Task: determine the share of P replaced by As for which the mean nearest-neighbour distance of InBPN (P3m1) equals 1.8332 Å to within 0.0010 Å, using PET-OMat-S calculations in UPET. Calculations can only be run at the following settings: 0, 25, 50, 75 and 100 %.

At 100 % the result is 1.8539 Å. The first run, at the outermost setting, gave a value that is too high. With that, the search can only move in one direction. Next comes 75 %, with a result of 1.8403 Å. The last step went the right way but not far enough, so we go on to 50 %. It gives 1.8338 Å. This falls within the tolerance, which ends the search.